This search varies the biaxial strain in the (001) plane for Pb4TeSeS2 (P2/m). The target is a minimum direct gap of 0.35 eV, give or take 0.01 eV. The calculations use optB88-vdW in SIESTA. The runs are limited to -1.5, -1, -0.5 and 0 %.

The first run, at 0 %, gives 0.45 eV. The first run at an extreme setting gave a value that was too high. This leaves settings on one side only. We therefore try -0.5 %. The result is 0.44 eV.

Not far enough yet. Continuing in the same direction to -1.5 % gives 0.34 eV. This result meets the target. The search stops after three runs. Exactly 0.35 eV would fall at about -1.400 %, interpolated between the runs.